Memo: minimum direct gap requirement and candidate selection among crystals that contain selenium

Using VASP with r2SCAN+D4, 10 crystals that contain selenium are screened one at a time for a minimum direct gap of 1.569 eV, within 0.040 eV. Before these calculations, all structures were relaxed using r2SCAN. Listed below is the mean atomic mass of each candidate, known in advance.

```
candidate    structure  mean atomic mass (u)
Zn5Te3Se2           Cm                 86.76
KAg3Se2           C2/m                 86.77
MgZnCd2Se4        Amm2                 78.80
MgZnSe2            R3m                 61.91
LaCuSeO         P4/nmm                 74.36
Cd2SeS          P4/nmm                 83.96
MgAu2SiSe3S         Cm                 89.41
Zn5Te2Se3         Imm2                 81.90
Mg3Zn2CdSe6       P3m1                 65.83
MgCd7Se2S6        P3m1                 72.59
```

For crystals that contain selenium, earlier results link a higher mean atomic mass to a smaller minimum direct gap in most cases. The choice of candidates follows that trend.

First up is MgZnSe2, at 2.239 eV. Too high. Moving to a higher mean atomic mass, the next candidate is LaCuSeO (74.36 u), which gives 1.873 eV. On a linear estimate, the target corresponds to a mean atomic mass of about 84.70 u. Running Cd2SeS, the closest remaining candidate at 83.96 u, gives 1.043 eV. From the last two results, a linear estimate calls for a mean atomic mass of roughly 77.88 u. Next is MgZnCd2Se4, with 78.80 u, returning 1.562 eV. That matches the target of 1.569 eV, and the search ends after four runs.